Among 14 crystals that contain oxygen, we look for one with a density of 4.18 g/cm³ within 0.20 g/cm³. The density is calculated for one candidate at a time with PBEsol in the unnamed plane-wave code. The candidates and their known mean atomic masses are listed below.

| candidate | structure | mean atomic mass (u) |
|---|---|---|
| LaCoO3 | cubic perovskite | 49 |
| AlHO2 | Cmc2_1 | 15 |
| HgSb2O6 | P-31m | 60 |
| SrTiO3 | Cm | 37 |
| SrZrO3 | I4/mcm | 45 |
| V3O5 | C2/c | 29 |
| Si3O | P6_322 | 25 |
| SrVHO2 | P4/mmm | 34 |
| MgO | zinc blende | 20 |
| NaOH | Cmcm | 13 |
| TeO2 | fluorite | 53 |
| BaSrTi2O6 | P4/mmm | 42 |
| CrO2 | CdI2 type | 28 |
| Y2Ti2O7 | Fd-3m | 35 |

For crystals that contain oxygen, earlier results link the mean atomic mass to the density. Those with a higher mean atomic mass mostly have a higher density. The search makes use of this trend. Candidate 1 is V3O5. Its density is 4.87 g/cm³. Too high a result calls for a lower mean atomic mass. The candidate Si3O, at 25 u, gives 3.07 g/cm³. From a straight line through the last two results, the target lies at a mean atomic mass of about 27 u. The next candidate is CrO2, with 28 u. Its result is 4.05 g/cm³. This crystal meets the target within the tolerance. The search is complete.